Among 8 crystals of the NiAs type, we look for one whose maximum zone-centre phonon frequency without LO shift lies within 9.0 cm⁻¹ of 204.6 cm⁻¹. The calculations use the unnamed code at the r2SCAN level, one candidate at a time.

For reference, the table below lists the volume per atom of every candidate, taken from earlier calculations.

| candidate | volume per atom (Å³) |
|---|---|
| InAs | 23.28 |
| NiS | 13.17 |
| InSn | 28.96 |
| LiAu | 18.47 |
| NiBi | 19.23 |
| NbS | 15.61 |
| GaN | 9.60 |
| PtSn | 20.31 |

Among crystals of the NiAs type, a larger volume per atom has mostly gone with a lower maximum zone-centre phonon frequency without LO shift in earlier results. The search uses this to decide which candidate to try. The calculation for PtSn, the first candidate, yields a maximum zone-centre phonon frequency without LO shift of 187.1 cm⁻¹. The result lies below the target. We therefore move to a smaller volume per atom and try LiAu (18.47 Å³), which gives 335.6 cm⁻¹. Drawing a straight line through the two most recent results points to a volume per atom near 20.09 Å³. We therefore try NiBi (19.23 Å³) and obtain 208.9 cm⁻¹. That matches the target within the tolerance, and the search stops.